**Selecting a crystal by longitudinal speed of sound among crystals of the CsCl type**

Task: among 14 crystals of the CsCl type, find one with a longitudinal speed of sound of 3.331 km/s (tolerance 0.200 km/s). Method: PBEsol, in VASP 6.6.1, one candidate per run. Earlier calculations give the following values of volume per atom for the candidates.

| candidate | volume per atom (Å³) |
|---|---|
| CsBr | 38.30 |
| LiMg | 19.87 |
| HfZn | 17.24 |
| HfCu | 16.25 |
| TiRu | 14.10 |
| FeRu | 12.38 |
| AlOs | 13.43 |
| LuZn | 20.26 |
| OsSi | 12.68 |
| SrLi | 36.70 |
| LaTe | 29.03 |
| BeNi | 8.62 |
| ScZn | 18.01 |
| NiB | 7.74 |

Trend for crystals of the CsCl type from earlier results: larger volume per atom, mostly lower longitudinal speed of sound. The candidates are chosen accordingly.

First, TiRu. Result: 6.657 km/s. The result exceeds the target. Next: SrLi, whose volume per atom is larger (36.70 Å³). Result: 3.280 km/s. The result matches the target 3.331 km/s, so this is the crystal looked for. The search stops after two runs.